Calculations with VASP at the HSE06 level were carried out candidate by candidate to find which of 11 crystals of space group I-4m2 has a minimum direct gap of 4.2 eV within 0.2 eV. The geometries were taken from earlier relaxations performed with PBEsol. The previously known mean atomic masses of the candidates are collected in the following table.

```
candidate  mean atomic mass (u)
Cd7Se2S5                   78.9
HfSi2GeO8                  36.3
BeHg2SeS2                  92.2
Ga4InAs5                   76.8
Cd2PbSe3                  111.5
Zr2TiSiO8                  32.2
ZrHfGe2O8                  45.2
YV2BiO8                    44.0
GaIn2P3                    65.4
HfSi2SnO8                  40.1
Si2GeSnO8                  31.3
```

The choice among the candidates is guided by earlier results for crystals of space group I-4m2, in which a higher mean atomic mass mostly came with a smaller minimum direct gap.

1. The first candidate is Cd7Se2S5, with a calculated minimum direct gap of 1.9 eV.
2. Since the result falls short of the target, we moved to a lower mean atomic mass and calculated YV2BiO8 (44.0 u), obtaining 4.3 eV.

This crystal is therefore the one that was looked for, and the search ends after two runs.